This entry records a search for the strain along [111] under uniaxial stress at which TiNiSi (half-Heusler) has a volume per atom of 14.49 Å³, to within 0.01 Å³. All runs use PBE in VASP. Calculations could be carried out only at the following settings: -0.8, 0, +0.8 and +1.6 %.

At 0 %, the result was 14.44 Å³.

Given that stretching a crystal usually gives it more volume, a value that is too low indicates on which side the next setting should lie. Accordingly, +0.8 % was chosen and gave 14.50 Å³.

This result falls within the accepted tolerance around the target of 14.49 Å³. No further setting was tested.

Interpolation between the runs places exactly 14.49 Å³ near +0.667 %.